A target maximum gap near the Fermi level among point defects in crystals that contain gallium

Which of 11 point defects in crystals that contain gallium has a maximum gap near the Fermi level of 1.5 eV, within 0.1 eV? The maximum gap near the Fermi level is calculated for one candidate at a time with PBEsol in VASP 6.6.1.

The distance to the site's neighbours of each candidate has been calculated before. The table that follows reports these results.

| candidate | crystal structure | defect | mean distance to neighbours (Å) |
|---|---|---|---|
| Al2Ga3InP6 | Pmm2 | 8.33% S | 2.4288 |
| GaIn3O6 | R3 | Zn-doped, cell of 40 atoms | 2.1396 |
| GaN | wurtzite | Sn-doped, cell of 36 atoms | 2.0869 |
| Al2GaN3 | P3m1 | Sc-doped, cell of 48 atoms | 2.0340 |
| Ga2InAs3 | I-4m2 | Ti-doped, cell of 30 atoms | 2.4836 |
| GaP | I-4m2 | 6.25% Zn, +1.5% biaxial strain in the (001) plane | 2.3485 |
| ScAl2GaO6 | R3 | Si-doped, cell of 40 atoms | 1.8356 |
| Al2GaInN4 | Pm | Ge-doped, cell of 32 atoms | 1.8874 |
| Al5GaAs2P4 | Cm | Sb-doped, cell of 36 atoms | 2.5865 |
| AlGaAsP | Pmm2 | Hg-doped, cell of 32 atoms | 2.5369 |
| AlGaAg2Se4 | I-4 | Cd-doped, cell of 32 atoms | 2.6069 |

Among point defects in crystals that contain gallium, a larger distance to the site's neighbours has in earlier results mostly gone together with a smaller maximum gap near the Fermi level. The search draws on this tendency. The first candidate is Ti-doped Ga2InAs3. Its maximum gap near the Fermi level comes out as 0.6 eV. The result falls short of the target. We therefore turn to GaP with 6.25% Zn, whose distance to the site's neighbours of 2.3485 Å is smaller. Its value is 1.2 eV. Too low a result points to a crystal with a smaller distance to the site's neighbours. The choice is Zn-doped GaIn3O6, with 2.1396 Å. It yields 1.3 eV. The next candidate, Sc-doped Al2GaN3, has a smaller distance to the site's neighbours of 2.0340 Å, since the last result was too low. It gives 3.1 eV. The straight line through the previous two results points to a distance to the site's neighbours of about 2.1279 Å. The nearest candidate left is Sn-doped GaN, whose distance to the site's neighbours is 2.0869 Å. The result is 1.5 eV. The tolerance is satisfied. The search ends with this crystal.